**Finding the strain along [0001] under uniaxial stress at which AlGa2As2P (P3m1) reaches a target uniaxial stress**

Which strain along [0001] under uniaxial stress gives AlGa2As2P (P3m1) a uniaxial stress of 1.050 GPa, within 0.200 GPa? Runs with GFN1-xTB in tblite 0.8.0 are carried out until this is settled. Only the settings -2.4, -1.2, +1.2 and +2.4 % can be used in the calculations.

A first calculation is made at -2.4 %. The result is -2.426 GPa.

It is known that more stretching needs more tensile stress. With the present value too low, the search therefore continues with -1.2 %, and the result is -1.138 GPa.

A linear estimate from the last two runs places the target near +0.8 %. We therefore run at +1.2 %, the closest setting available, and obtain 1.138 GPa.

This result lies within the tolerance of the target, and the search ends here.